## Which biaxial strain in the (100) plane gives ZnCdBi4O12 (Pm) the wanted strain normal to the plane

The question was at which biaxial strain in the (100) plane the strain normal to the plane of ZnCdBi4O12 (Pm) reached 1.3 %, within 0.1 %. We answered it with PET-OMat-S+D3(BJ) calculations in UPET 0.3.1. Runs were possible only at -1.6, -0.8, +0.8 and +1.6 %.

We started at +0.8 %. The result was -0.7 %.

A crystal that is stretched in a plane usually gets thinner across it. The value so far was too low, so this fixed the side to search. We ran -1.6 % and obtained 1.3 %.

The result was close enough to the target of 1.3 %. The search ended after two runs.